The target is an electron affinity of 3.61 eV, within 0.07 eV, among 11 films with (100) faces. Each candidate is calculated separately with PBEsol in GPAW. Earlier calculations give the band gap of each candidate:

```
candidate,crystal structure,film,band gap (eV)
MgGeN2(100),Pna2_1,8.2 Å,1.4
Mg4ZnO5(100),C2/m,17.2 Å,0.3
Te2Se(100),C2,10.8 Å,0.6
Bi2Se3(100),Pnma,17.5 Å,0.9
GaAlSb2(100),P-4m2,10.9 Å,0.5
KLiZnS2(100),I-4m2,7.8 Å,2.6
In5P3N2(100),Imm2,7.8 Å,0.9
ZrHfO4(100),Pmmn,7.1 Å,3.5
GaIn2As3(100),Imm2,6.3 Å,0.3
In4SbPN2(100),–,"8 Å, Sb at the surface",1.0
BaZnSO(100),Cmcm,9.8 Å,2.0
```

The choice is guided by earlier results for films with (100) faces: where the band gap is larger, values of electron affinity are mostly lower.

Calculated first, ZrHfO4(100) gives 2.36 eV. The value is too low, so MgGeN2(100) is tried next for its smaller band gap of 1.4 eV. It gives 3.52 eV. Through the last two results, a straight line meets the target near a band gap of 1.2 eV. In4SbPN2(100), with 1.0 eV, is closest of those left and gives 4.09 eV. After three runs, the search ends without a match. The band gap sought lies between 1.0 eV and 1.4 eV, and none of the remaining candidates has a value there. The nearest was MgGeN2(100)'s, at 3.52 eV.